Goal: a lattice parameter a of 4.18 Å (within 0.01 Å) for SnPbSeS (R3m), reached by changing the share of Se replaced by Te. Calculations were done with PBEsol in GPAW. Calculations could be set up at 0, 25, 50, 75 and 100 % and at no other settings.

At 75 %, the first calculation gave 4.27 Å. Too high. With only one point the direction was unclear, so we ran a second calculation at 50 %, which gave 4.24 Å. The last step went the right way but not far enough, so the next run was at 25 %, further on. It gave 4.21 Å. The direction was right, but the step fell short. We went further, to 0 %, and got 4.18 Å. This was close enough to 4.18 Å, which ended the search after four runs.